Screening crystals of space group P-4m2 for a particular mean nearest-neighbour distance

Here, 13 crystals of space group P-4m2 are candidates for a mean nearest-neighbour distance of 2.7489 Å, with a tolerance of 0.0200 Å. Their mean nearest-neighbour distances are calculated singly with PBE, run in VASP, until one fits.

The candidates are listed below together with their mean atomic mass, which is known beforehand.

```
candidate	mean atomic mass (u)
Ba2PbP2	108.8
TaInO4	60.0
RbScFeN2	42.9
Pt2PbTeS2	131.5
TiNb3Ru8	94.6
In4SbAsP2	89.7
MnCdTe2	105.6
ZrHf3Se8	104.9
Co2CuAuAs2	88.0
RbScCdN2	54.2
CdHgS2	94.3
Hf3Al2Pb3C2	123.5
ZnSnP2	61.5
```

Previous results for crystals of space group P-4m2 reveal that the mean atomic mass and the mean nearest-neighbour distance tend to rise together, those with a higher mean atomic mass mostly having a larger mean nearest-neighbour distance. This helps to narrow the search.

Beginning with TiNb3Ru8, the mean nearest-neighbour distance is found to be 2.6876 Å. Too low, then. Moving to a higher mean atomic mass leads to ZrHf3Se8 (104.9 u), for which the calculation returns 2.6780 Å. Contrary to expectation, ZrHf3Se8 lies further from the target. The mean atomic mass alone does not decide the outcome, and the search goes on. Since the value is too low, the next candidate should have a higher mean atomic mass. Ba2PbP2, with 108.8 u, gives 3.1519 Å. The last result lies above the target, which points to a crystal with a lower mean atomic mass. MnCdTe2, at 105.6 u, produces 2.7564 Å. With this value close to 2.7489 Å, the search has found its crystal after four runs.